A value of the biaxial strain in the (10-10) plane is sought for which Ag5Sn (R32) has a density of 10.112 g/cm³, within 0.020 g/cm³. The density is calculated with PBEsol using the unnamed code. The available settings are restricted to 0, +1.2, +2.4 and +3.6 %.

A first calculation is made at 0 %, with the result 10.358 g/cm³. So far the value is too high. It is known that stretching a crystal usually lowers its density, and the search is therefore moved to +1.2 %, where 10.245 g/cm³ results. A linear estimate from the last two results places the target near +2.6 %. The closest setting available is +2.4 %, which yields 10.116 g/cm³. The tolerance is met, and no further runs are needed. In all, three runs were made.